### Determining the strain along [010] under uniaxial stress needed for a given transverse strain of Hf3SiO8 (Immm)

In this example we ask at which strain along [010] under uniaxial stress the transverse strain of Hf3SiO8 (Immm) reaches −0.101 %, within 0.020 %. We answer the question with calculations using PBE in VASP. In the present case, a calculation can be run at -1.6, -0.8, +0.8 and +1.6 % only.

The first run, at −0.8 %, gives 0.096 %. The current value is too high. From physics we expect the following: a crystal that is stretched in one direction usually shrinks across it. Following this, we continue with +1.6 % and obtain −0.173 %.

If we draw a straight line through the last two runs, it meets the target at roughly +0.96 %. We therefore take the nearest available setting, +0.8 %, and obtain −0.090 %. The result meets the target of −0.101 % within the tolerance, and no further runs are needed.

To close this part, the runs are shown once more in a single table, in the order in which they were done.

<table>
<tr><th>strain (%)</th><th>transverse strain (%)</th></tr>
<tr><td>−0.8</td><td>0.096</td></tr>
<tr><td>1.6</td><td>−0.173</td></tr>
<tr><td>0.8</td><td>−0.090</td></tr>
</table>